**Selecting among films that contain iron a crystal with a chosen maximum atomic spin moment**

The task is to find, among 11 films that contain iron, a crystal whose maximum atomic spin moment is 2.48 μB, allowing a deviation of 0.04 μB. We calculate the candidates one after another with LDA in CP2K. All structures had been relaxed beforehand, using PBE.

We start from earlier calculations, which provide the density of states near the Fermi level of each candidate. The following table summarizes them.

<table>
<tr><th>candidate</th><th>crystal structure</th><th>film</th><th>DOS within 0.2 eV of the Fermi level (states/eV per atom)</th></tr>
<tr><td>Fe2SiGe(100)</td><td>P2_1</td><td>4.6 Å</td><td>0.7</td></tr>
<tr><td>Fe2TeSe(11-20)</td><td>P-6m2</td><td>4.0 Å</td><td>1.6</td></tr>
<tr><td>FeNi(100)</td><td>C2/m</td><td>8.2 Å</td><td>1.1</td></tr>
<tr><td>Fe3Ge(111)</td><td>Cu3Au type</td><td>10.5 Å</td><td>0.7</td></tr>
<tr><td>FeNi6(100)</td><td>C2/m</td><td>4.1 Å</td><td>1.6</td></tr>
<tr><td>Mn2FeGe(100)</td><td>Ama2</td><td>4.2 Å</td><td>1.0</td></tr>
<tr><td>FeGe(10-10)</td><td>P6/mmm</td><td>5.7 Å</td><td>0.7</td></tr>
<tr><td>Fe2NiCu(110)</td><td>P4/mmm</td><td>3.6 Å</td><td>1.0</td></tr>
<tr><td>Fe2Ni(001)</td><td>I4/mmm</td><td>5.6 Å</td><td>1.1</td></tr>
<tr><td>FeB(001)</td><td>Pnma</td><td>6.0 Å</td><td>0.6</td></tr>
<tr><td>Fe3Si(110)</td><td>Fm-3m</td><td>4.0 Å</td><td>1.1</td></tr>
</table>

Among films that contain iron, a higher density of states near the Fermi level has mostly gone together with a larger maximum atomic spin moment in earlier results. This helps us decide which candidate to try next.

To begin with, we calculate FeB(001) and find a maximum atomic spin moment of 2.21 μB.

We are below the target, so we look for a higher density of states near the Fermi level. The choice falls on Fe3Ge(111), with 0.7 states/eV per atom, which gives 2.48 μB.

This crystal meets the target within the tolerance, which concludes the search.